**Searching films with (110) faces that contain phosphorus for a target ionisation energy**

Among 8 films with (110) faces that contain phosphorus, we looked for an ionisation energy of 4.04 eV, within 0.07 eV. The ionisation energy was computed with r2SCAN in GPAW for one candidate at a time. We list below the mean nearest-neighbour distance of each candidate. The values come from earlier calculations.

```json
[
  {"candidate": "AlP(110)", "crystal structure": "zinc blende", "film": "7.8 Å", "mean nearest-neighbour distance (Å)": 2.3306},
  {"candidate": "Al7As5P2(110)", "crystal structure": "–", "film": "14 Å, P at the surface", "mean nearest-neighbour distance (Å)": 2.4070},
  {"candidate": "BP(110)", "crystal structure": "zinc blende", "film": "16.0 Å", "mean nearest-neighbour distance (Å)": 1.9438},
  {"candidate": "TaP(110)", "crystal structure": "I4_1md", "film": "8.3 Å", "mean nearest-neighbour distance (Å)": 2.4729},
  {"candidate": "GaP(110)", "crystal structure": "zinc blende", "film": "5.8 Å", "mean nearest-neighbour distance (Å)": 2.3490},
  {"candidate": "CdGeP2(110)", "crystal structure": "I-42d", "film": "6.1 Å", "mean nearest-neighbour distance (Å)": 2.3442},
  {"candidate": "Ti2Rh2AsP(110)", "crystal structure": "–", "film": "8 Å, P at the surface", "mean nearest-neighbour distance (Å)": 2.4373},
  {"candidate": "SrCaPCl(110)", "crystal structure": "P4/mmm", "film": "9.1 Å", "mean nearest-neighbour distance (Å)": 2.8788}
]
```

For films with (110) faces that contain phosphorus, earlier results show that the ionisation energy is mostly lower where the mean nearest-neighbour distance is larger. The search made use of this.

1. We began with GaP(110), which gives 5.68 eV.
2. The value is too high. The next candidate, SrCaPCl(110), has a larger mean nearest-neighbour distance of 2.8788 Å and gives 3.51 eV.
3. To raise the result, we chose TaP(110), whose mean nearest-neighbour distance is smaller (2.4729 Å). This gives 4.03 eV.

The result is within the tolerance, so the search ends with this crystal after three runs.